For ZnS (zinc blende), we look for the share of Zn replaced by Hg that brings the Grüneisen parameter to 0.810, allowing a tolerance of 0.020. Each run is a PBEsol calculation in Quantum ESPRESSO 7.5. Only the following settings can be computed: 0, 25, 50, 75 and 100 %.

Our starting point is 100 %. There the result is 0.292. Since the first run sat at an extreme setting and gave too low a value, only one direction is left to search. The next run used 75 %. It gave 0.499.

That step helped, though not enough, so we continue to 25 %. The result there is 0.740. A straight line through the last two runs reaches the target at about 10 %. The nearest setting available is 0 %, which gives 0.799. This value is close enough to the target, so the search is finished.

Let us collect the runs from this section in one table, keeping the order in which they were done.

```
share replaced (%)  Grüneisen parameter at 300 K
100                                        0.292
75                                         0.499
25                                         0.740
0                                          0.799
```